Target: a strain normal to the plane of -0.310 % for ReMoO6 (P4/mmm), with a tolerance of 0.030 %. We vary the biaxial strain in the (001) plane and calculate each case with PBEsol in VASP. Only -2, -1, +1 and +2 % are possible settings for a run here.

At +1 % the result is -0.161 %. The current value is too high, and a crystal that is stretched in a plane usually gets thinner across it. So the next run uses +2 %. The result is -0.309 %. The result matches -0.310 % within the tolerance, which ends the search after two runs.